The task is to find which of 12 crystals of three elements has a minimum direct gap of 5.24 eV, within 0.10 eV. The minimum direct gap is calculated for one candidate at a time, with r2SCAN in GPAW. The formation energy of each candidate is known from earlier calculations. The table lists these values.

```
candidate  structure  formation energy (eV/atom)
ScIn2N3       Cmc2_1                      -0.690
Au2BrCl         P3m1                       0.017
CsPbF3           R3c                      -2.700
In2TeSe         Fmmm                      -0.458
In3AsP2         Pmm2                      -0.385
RbInTe2       I4/mcm                      -0.905
CsAu3Se2       P-3m1                      -0.531
TiWO5         Pmn2_1                      -2.644
ZrSi3O8        P-4m2                      -3.006
Sr3Te2Se       P-6m2                      -2.055
AgNO3            R3m                      -0.268
Si5GeP8           Cc                      -0.005
```

Within crystals of three elements, the minimum direct gap is mostly smaller where the formation energy is higher. This rule from earlier results directs the search. A first calculation for CsAu3Se2 yields a minimum direct gap of 2.52 eV. This result is too low. A crystal with a lower formation energy is therefore next. This is TiWO5, with a formation energy of -2.644 eV/atom. It gives 1.84 eV. The result for TiWO5 moved away from the target, against the rule of thumb. So the formation energy is not all that counts. The search goes on. Since the result is too low, we moved to a lower formation energy and calculated ZrSi3O8 (-3.006 eV/atom), obtaining 5.25 eV. This is within the tolerance. This crystal is the one sought.